Among 13 crystals of two elements we look for a crystal whose Debye temperature is 516 K to within 50 K. Each candidate is calculated separately with rev-vdW-DF2, using CP2K. For all candidates the mean atomic mass is known in advance:

```
candidate,structure,mean atomic mass (u)
SiO2,P6_222,20.0
ScPt,CsCl type,120.0
PtAs2,Pa-3,115.0
CuCl,zinc blende,49.5
BN,zinc blende,12.4
SiC3,P-4m2,16.0
InSe,rock salt,96.9
ScB2,P6/mmm,22.2
Au3N,ReO3 type,151.2
ScZn,CsCl type,55.2
RuBi2,Pnnm,173.0
PtSi2,Pnnm,83.8
CaAl2,cubic Laves,31.3
```

For crystals of two elements, earlier results suggest that a higher mean atomic mass usually comes with a lower Debye temperature, so the choice follows that trend.

The search begins with ScB2, and the result is 1104 K.

A candidate with a higher mean atomic mass should bring the value down. The next one is PtSi2, whose mean atomic mass is 83.8 u, and it gives 383 K.

The last two points, taken on a straight line, give about 72.4 u as the mean atomic mass for the target. The nearest remaining crystal is ScZn, at 55.2 u, and it yields 372 K.

Against the rule of thumb, ScZn lies further from the target than the previous candidate. Factors other than the mean atomic mass also play a part. The search continues. A candidate with a lower mean atomic mass should bring the value up. The next one is CuCl, whose mean atomic mass is 49.5 u, and it gives 156 K.

The rule of thumb fails for CuCl, whose result moved away from the target. The mean atomic mass is a guide, not a complete description, and further candidates are needed. A candidate with a lower mean atomic mass should bring the value up. The next one is CaAl2, whose mean atomic mass is 31.3 u, and it gives 484 K.

The search ends with CaAl2, which gives 484 K, close enough to 516 K. This took five runs.